Goal: find the pressure at which the mean nearest-neighbour distance of BaSrFeBiO6 (F-43m) equals 2.197 Å to within 0.002 Å. Method: SevenNet-0 calculations in SevenNet. Runs can be done at 0, 2, 4, 6 and 8 GPa, and at no other setting.

The first run, at 6 GPa, gives 2.185 Å.

At this point the result is too low. It is known that pressure usually brings the atoms closer together. Applying this, the next setting is 4 GPa, and the run gives 2.196 Å.

The result meets the target of 2.197 Å within the tolerance. The search stops here.